The question is which biaxial strain in the (010) plane brings the mean nearest-neighbour distance of NiCu2Ag3Sn2 (Amm2) to 2.6785 Å, with a tolerance of 0.0009 Å. It is answered with PBEsol calculations in VASP 6.6.1. Results can be obtained for -2.25, -1.5, -0.75 and 0 %, and for no setting in between or beyond.

A first run at -1.5 % yields 2.6841 Å. The next run uses -2.25 % and gives 2.6785 Å. It was chosen because the value so far is too high and stretching a crystal usually moves its atoms apart. The result lies close enough to the target of 2.6785 Å, so no further run is needed.